## Screening crystals that contain hafnium for a target band gap

This search goes through 10 crystals that contain hafnium, one at a time, until one shows a band gap of 4.9 eV within 0.2 eV. Method: PBE in SIESTA. Relaxation was done separately, with r2SCAN, ahead of these calculations. Candidates with their known mean atomic mass:

```
candidate       structure  mean atomic mass (u)
Hf3WCN3              P4mm                    97
HfP2S6               Fdd2                    48
HfAl                 Cmcm                   103
Hf3MoN4              Imm2                    86
HfSn3Se8            Pm-3m                    97
Hf4PtSnC4            P3m1                   108
HfSiO4                 P2                    45
BaCaHf2O6           I-42m                    63
Ba2Sr2ZrHf3O12        P-1                    63
BaHf2PbO6          P4/mmm                    80
```

For crystals that contain hafnium, earlier calculations found a smaller band gap mostly where the mean atomic mass is higher. The next candidate is picked on that basis. Hf4PtSnC4 is calculated first and gives 0.0 eV. Since the value is too low, HfP2S6 is tried next for its lower mean atomic mass of 48 u. It gives 2.3 eV. That is below the target, so the next candidate should have a lower mean atomic mass: HfSiO4, whose mean atomic mass is 45 u. It gives 4.8 eV. This is the crystal sought, and the search ends.